The aim is to establish, by r2SCAN calculations in the unnamed code, the strain along [100] under uniaxial stress at which the volume per atom of SrCuTeF (P4/nmm) equals 20.505 Å³ to within 0.020 Å³. Only the settings -2.4, -1.2, 0, +1.2 and +2.4 % are available for calculation.

Starting at 0 %, the value obtained is 20.684 Å³. With the current result too high, the search moves to −2.4 %, because stretching a crystal usually gives it more volume. The new value is 20.501 Å³. That is close enough to the target, and the search stops at this point. For exactly 20.505 Å³, interpolation between the runs gives a setting of about −2.35 %.